## Selecting a crystal by volume per atom from among crystals of three elements

Among 13 crystals of three elements, we look for one whose volume per atom lies within 0.60 Å³ of 28.38 Å³. The calculations use UPET at the PET-OMat-S level, one candidate at a time. Each candidate's mean atomic mass has already been determined and is shown in the following table.

| candidate | mean atomic mass (u) |
|---|---|
| VMo3P4 (Pmm2) | 58 |
| GaIn5As6 (Pm) | 91 |
| Hg2AsCl (R3m) | 128 |
| TaNbP2 (Cm) | 84 |
| Zn5TeSe4 (I-4m2) | 77 |
| SrSnS3 (Amm2) | 61 |
| Zn2CdO3 (P3m1) | 49 |
| AlInP2 (F-43m) | 51 |
| Ga3SbN2 (R3) | 60 |
| LaFe3Sn2 (P6/mmm) | 91 |
| LiAlO2 (I4_1/amd) | 16 |
| Y2InN3 (C2/m) | 56 |
| Ru2SiGe (P2_1/m) | 76 |

Earlier results for crystals of three elements show that those with a higher mean atomic mass mostly have a larger volume per atom, and this guides the choice of the next candidate. We begin with Ru2SiGe, which gives 14.33 Å³. Since the value is too low, Hg2AsCl is tried next because of its higher mean atomic mass of 128 u. Its result is 32.21 Å³. The result lies above the target. We therefore move to a lower mean atomic mass and try GaIn5As6 (91 u), which gives 28.65 Å³. The value is close enough to 28.38 Å³, so this is the crystal required.